Calculations with LDA in VASP, made for one candidate at a time, are to find which of 10 films that contain tantalum has an ionisation energy of 5.5 eV, within 0.1 eV. Previous calculations provide the band gap for all candidates.

```
candidate,crystal structure,film,band gap (eV)
Ta2O5(001),C2/m,3.4 Å,0.84
YTaO4(010),P2/c,16.1 Å,4.13
TaSeN(010),P2_1/c,5.7 Å,0.41
TaNO(001),P2_1/c,7.6 Å,1.75
ScTaO4(001),P2/c,7.6 Å,2.92
LuTaO4(010),Pc,10.1 Å,3.70
TaAlO4(100),I-4m2,5.7 Å,1.78
LiTaO3(11-20),R3c,5.1 Å,3.86
TaNbO5(100),Pmn2_1,9.5 Å,2.04
Li2TaNbN4(010),C2/m,7.6 Å,0.49
```

The choice of candidates rests on earlier results for films that contain tantalum: in these, a larger band gap usually comes with a higher ionisation energy.

1. The first candidate is YTaO4(010), whose ionisation energy comes out as 7.9 eV.
2. Since the value is too high, Ta2O5(001) is chosen next for its smaller band gap of 0.84 eV. It yields 5.5 eV.

The result agrees with 5.5 eV within the tolerance, which identifies this crystal as the one sought.